Goal: find the biaxial strain in the (0001) plane that gives Ca2AlCd2As (P-6) an in-plane stress of 0.4 GPa, to within 0.1 GPa. Method: PET-OMat-S in UPET. Runs are possible only at -1, -0.5, +0.5 and +1 %.

First run: -0.5 %. Result: -0.4 GPa. We try +0.5 % next, because the value is too low and more stretching needs more tensile stress. The run gives 0.3 GPa. The tolerance is met, and no further run is needed.